We look for a minimum direct gap of 3.22 eV, within 0.20 eV, among 14 crystals that contain aluminium. One crystal is calculated at a time. The method is LAK, and the program is VASP. The crystal structures were relaxed with PBEsol before these calculations.

The mean atomic mass is already known for each candidate. It is listed below.

| candidate | structure | mean atomic mass (u) |
|---|---|---|
| Al2SbAs | F-43m | 62.7 |
| Al2GaF9 | P4/mmm | 24.6 |
| LaAlO3 | cubic perovskite | 42.8 |
| YAl2N3 | Cmc2_1 | 30.8 |
| AlGaSbAs | Pm | 73.3 |
| AlN | rock salt | 20.5 |
| LiLu4AlS8 | F-43m | 70.7 |
| ScAlIn2N4 | R3m | 44.7 |
| Sc5Al2N7 | C2/m | 26.9 |
| AlSb | zinc blende | 74.4 |
| AlGaBP3 | P3m1 | 33.4 |
| ScAlN2 | I4_1/amd | 25.0 |
| Al2Ga3InN6 | R3 | 38.5 |
| AlGaO3 | R3 | 28.9 |

For crystals that contain aluminium, earlier data link mean atomic mass and minimum direct gap in opposite directions. A higher mean atomic mass mostly comes with a smaller minimum direct gap. The search follows this link. First, AlGaSbAs is calculated. It gives 0.42 eV. This is too low. So a crystal with a lower mean atomic mass is next: ScAlIn2N4, with 44.7 u. It gives 2.49 eV. The last two results, joined by a straight line, suggest a mean atomic mass of about 34.6 u. AlGaBP3 is nearest among those left, at 33.4 u. It gives 1.66 eV. This goes against the rule of thumb. AlGaBP3 moved the result away from the target. Factors other than the mean atomic mass play a part. A lower mean atomic mass should raise the result, so we calculate AlN, with 20.5 u, and find 6.88 eV. By a straight line through the last two results, the target lies near a mean atomic mass of 29.5 u. The next candidate is AlGaO3, with 28.9 u. It gives 5.09 eV. The last result is too high. A higher mean atomic mass should help, so YAl2N3 (30.8 u) is calculated. It gives 3.19 eV. This crystal is the one that was searched for.